**Search over share of Si replaced by Pb for a target mean nearest-neighbour distance in Si3Sn (P3m1)**

For Si3Sn (P3m1), the share of Si replaced by Pb was sought at which the mean nearest-neighbour distance equalled 2.522 Å to within 0.040 Å. All runs used LDA in GPAW 26.7.0. No runs could be made outside the settings 0, 33.3, 66.7 and 100 %.

The search started at 66.7 %, which gave 2.707 Å. Too high. A further run at 33.3 % was made to establish the direction and returned 2.596 Å.

The last two runs, joined by a straight line, indicated about 11 %. At 0 %, the closest available, the result was 2.401 Å. Between the neighbouring settings 0 % and 33.3 % the result crossed 2.522 Å, but no available setting came within the tolerance. The best result was 2.596 Å, from 33.3 %. A linear estimate placed the crossing near 21 %.